## Matching the band gap of Li4PCl (R-3m) to a target through the biaxial strain in the (0001) plane

Question: which biaxial strain in the (0001) plane gives Li4PCl (R-3m) a band gap of 0.511 eV, to within 0.006 eV? Runs with FLEUR at the LDA (VWN) level settle it. Structures were relaxed beforehand with PBEsol. The calculations are limited to -4.5, -3, -1.5 and 0 %.

At 0 %, the starting value is 0.539 eV. Since the first run was already at an end of the range and came out too high, all remaining settings lie on one side. −1.5 % is next and gives 0.508 eV. The result is within tolerance, which ends the search after two runs. Exactly 0.511 eV would follow at roughly −1.35 %, interpolated between runs.